The aim is to find, among 12 crystals of space group Imm2, a crystal whose band gap equals 1.38 eV to within 0.07 eV. Candidates are evaluated successively by r2SCAN calculations with GPAW 26.7.0. The crystal structures entering these calculations had been optimized with PBEsol.

The mean atomic mass of each candidate, already known, is listed below.

```json
[
  {"candidate": "GaIn2Sb2As", "mean atomic mass (u)": 102.97},
  {"candidate": "GaIn2As2N", "mean atomic mass (u)": 77.20},
  {"candidate": "Ga3As2P", "mean atomic mass (u)": 65.00},
  {"candidate": "Al3As2P", "mean atomic mass (u)": 43.63},
  {"candidate": "TaW3Si7Ge", "mean atomic mass (u)": 83.47},
  {"candidate": "NaLi5S3", "mean atomic mass (u)": 17.10},
  {"candidate": "BaTi2SnO6", "mean atomic mass (u)": 44.78},
  {"candidate": "Si3Ge2C", "mean atomic mass (u)": 40.25},
  {"candidate": "In3As2P", "mean atomic mass (u)": 87.55},
  {"candidate": "GaIn2P3", "mean atomic mass (u)": 65.38},
  {"candidate": "Al2GaAs3", "mean atomic mass (u)": 58.08},
  {"candidate": "Ga2B3P5", "mean atomic mass (u)": 32.67}
]
```

The choice of the next candidate is informed by earlier results for crystals of space group Imm2, in which the band gap tends to be smaller where the mean atomic mass is higher.

Calculation of the band gap of Al2GaAs3, the first candidate, gives 1.81 eV.

The value lies above the target. The next candidate, GaIn2P3, has a higher mean atomic mass of 65.38 u and gives 1.35 eV.

Accordingly, this is the crystal in question, and the search ends here.